# Tuning the lattice parameter a of Si5Ge (Imm2) by pressure

I want to know at what pressure the lattice parameter a of Si5Ge (Imm2) comes to 3.82 Å, within 0.01 Å, and I determine this from PET-OMat-S calculations run in UPET 0.3.1. The settings open to me are 0, 2, 4, 6 and 8 GPa. Nothing in between can be run.

At 2 GPa the result is 3.87 Å. Status: the value is too high. From physics, pressure usually shortens the lattice parameters. I therefore ran 6 GPa next, which returned 3.82 Å. The result is within tolerance of the target, so no further runs are needed. Total: two runs.